Adjusting the pressure to reach a required volume per atom of Li5Cl2F3 (R-3m)

A volume per atom of 9.8 Å³, within 0.1 Å³, is targeted for Li5Cl2F3 (R-3m) by varying the pressure. All runs were made in UPET with PET-OMAD-S+D3(BJ). Calculations can be carried out at 0, 1.5, 3 and 6 GPa only.

A first calculation was made at 1.5 GPa, giving 10.5 Å³. The value so far is too high. Since pressure lowers the volume per atom, the next run uses 3 GPa, which gives 10.3 Å³. From a straight line through the two most recent results, the target should be met near 6.8 GPa. The run was made at 6 GPa, the nearest possible setting, giving 9.8 Å³. The result is close enough to the target of 9.8 Å³, and three runs were needed in total.